For InTe (rock salt) I look for the strain along [110] under uniaxial stress that brings the transverse strain to 0.7 %, give or take 0.1 %, using PBEsol in VASP. The settings available to me are -2, -1, +1 and +2 %, and no others.

At +1 % the first run gives -0.4 %. A crystal that is stretched in one direction usually shrinks across it. With the current value too low, that points me to -2 %, and the run there gives 0.7 %. That is inside the tolerance, and I need no further runs.